Using LAMMPS 22 Jul 2025 and EAM, we look for the thickness of a film with (11-20) faces at which the calculated mean nearest-neighbour distance of FePd (R-3m) equals 2.5573 Å, allowing a deviation of 0.0020 Å. The set of possible settings is fixed: runs can be made at 4, 5.4, 6.7 and 8 Å, but not at any other value.

A first run at 8 Å gives a value of 2.5811 Å. Since the first run already sat at an end of the range and came out too high, the search can only move the other way. 6.7 Å gives 2.5790 Å. The direction was right, the distance too small. Going on to 5.4 Å, we get 2.5587 Å. This result is within the tolerance, which completes the search.